How the biaxial strain in the (100) plane controls the volume per atom of HfSnSe2S2 (P2/m)

Using the unnamed code and PBE+D3(BJ), we look for the biaxial strain in the (100) plane at which the calculated volume per atom of HfSnSe2S2 (P2/m) equals 23.76 Å³, allowing a deviation of 0.02 Å³. The set of possible settings is fixed: runs can be made at -0.5, 0, +0.5 and +1 %, but not at any other value.

Our first run is at 0 %, and it comes out at 23.89 Å³.

Since the value is too high and stretching a crystal usually gives it more volume, there is no need to test settings on the other side. The next run, at -0.5 %, produces 23.76 Å³. This lies within the tolerance of the target, so the search ends here.